What thickness of a film with (110) faces brings Mo (bcc) to the wanted surface energy

We look for the thickness of a film with (110) faces that brings the surface energy of Mo (bcc) to 2.933 J/m², allowing a deviation of 0.003 J/m². Each run uses PBE in CP2K. Calculations can only be carried out at the following settings: 4.5, 8.9, 13.4 and 17.9 Å.

At 8.9 Å, the first calculation gives 2.927 J/m². The first result falls short of the target. A second point is needed to see the direction, so we calculate at 17.9 Å and get 2.966 J/m². The target is bracketed by the runs at 8.9 Å and 17.9 Å. We therefore calculate at 13.4 Å, between these settings, and get 2.934 J/m². Since this value lies within the tolerance, no further run is needed.

For reference, all runs from this solution are collected here in the order they were carried out.

```
thickness (Å)  surface energy (J/m²)
8.9                            2.927
17.9                           2.966
13.4                           2.934
```